The question addressed is which of 12 crystals that contain aluminium has a Debye temperature of 703.17 K, within 10.00 K. The Debye temperature is calculated one candidate at a time with r2SCAN in the unnamed code. Each candidate is listed below with its mean atomic mass, which was known beforehand.

```
candidate          structure  mean atomic mass (u)
MgAlInO4                 R3m                    33
Al3CuIr                 P3m1                    67
ZrAlC2                  R-3m                    36
AlGaHgSe2               C2/m                    91
TiAl6W                P4/mmm                    49
ScAl3O6                   R3                    22
ScAl2InO6                 R3                    31
AlRuO3      cubic perovskite                    35
AlRu               CsCl type                    64
Al5InP6                 P31m                    36
Lu6AlGaO12               R-3                    67
ZrAl2W3C2               P3m1                    90
```

In choosing candidates, use is made of earlier results for crystals that contain aluminium, in which a lower Debye temperature was mostly found where the mean atomic mass was higher.

1. A first calculation was made for Al5InP6, giving 487.49 K.
2. Since the result was too low, ScAl3O6 was chosen next for its lower mean atomic mass of 22 u. A value of 891.99 K was obtained.
3. The linear estimate based on the last two results is a mean atomic mass of about 29 u. Since ScAl2InO6, with 31 u, comes nearest among the remaining candidates, it was chosen, and 704.45 K was found.

With this result, the crystal sought is identified, and the search is stopped.